Using SCAN in VASP, the density was calculated for one candidate at a time, to find which of 8 crystals that contain zirconium reaches 5.31 g/cm³, within 0.20 g/cm³.

The mean atomic mass of every candidate is already known and is listed below.

\begin{tabular}{lr}
\hline
candidate & mean atomic mass (u) \\
\hline
BaSrZr2O6 (Amm2) & 50 \\
SrCaZr2O6 (P4/mmm) & 41 \\
SrZrAl2O6 (P4/mmm) & 33 \\
ZrRh (CsCl type) & 97 \\
KLaZr2O6 (Pmm2) & 46 \\
ZrRu3C (Pm-3m) & 81 \\
ZrHgS3 (R-3c) & 78 \\
Zr2HfWSi4 (Pm) & 82 \\
\hline
\end{tabular}

Earlier data on crystals that contain zirconium point the way here. Those with a higher mean atomic mass mostly show a higher density.

Starting with BaSrZr2O6, the calculated density is 5.75 g/cm³. That is too high, so a crystal with a lower mean atomic mass comes next: KLaZr2O6, with a mean atomic mass of 46 u. It gives 5.35 g/cm³. This crystal meets the target of 5.31 g/cm³ and is the one we wanted. The search took two runs.